Aim: find the biaxial strain in the (10-10) plane at which CdCu2SnO4 (P-3m1) has a mean nearest-neighbour distance of 1.931 Å, within 0.001 Å. Method: MACE-MPA-0, run in MACE. No setting other than -0.5, 0, +0.5 and +1 % can be run.

A first run is made at 0 %. It gives 1.925 Å.

So far the result is too low. It is known that stretching a crystal usually moves its atoms apart. The search therefore moves to +1 %, which gives 1.931 Å.

That is within the tolerance, so the search ends here.